For KMgF3 (cubic perovskite), the shear strain between [001] and [110] was sought at which the minimum optical phonon frequency equalled 141.87 cm⁻¹ to within 0.90 cm⁻¹. The runs used PBEsol in VASP. The set of settings at which runs could be made was restricted to 0, +1.12, +2.25 and +3.38 %.

A first calculation was made at 0 %. The result was 147.53 cm⁻¹.

A value that was too high came from the first run, which had used the setting at the end of the range. The search therefore continued with +1.12 % on the only side left, and this run gave 143.47 cm⁻¹.

The last step had gone the right way but not far enough, so the next run was made at +2.25 %, further on. It gave 139.20 cm⁻¹.

Between the neighbouring settings +1.12 % and +2.25 % the result crossed the target of 141.87 cm⁻¹, but neither setting gave a value within the tolerance, so no setting was found. The closest was +1.12 % at 143.47 cm⁻¹. On a straight line between the two results, the target was reached at about +1.5 %.